## Effect of biaxial strain in the (001) plane on the in-plane stress of Li2PdH4 (I4/mmm), with a target value in view

Using MACE-MPA-0 in MACE, I look for the biaxial strain in the (001) plane at which Li2PdH4 (I4/mmm) reaches an in-plane stress of -2.688 GPa, within 0.300 GPa. Available settings: -3, -1.5, +1.5 and +3 %. Calculations at other settings are not possible.

At +3 %, the result is 2.384 GPa.
So far the result is too high. Because more stretching needs more tensile stress, the next run used +1.5 %. It gives 1.221 GPa.
From a straight line through the last two points, the target lies at roughly -3.5 %. I use -3 % and get -2.720 GPa.
This meets the target within the tolerance, which ends the search after three runs.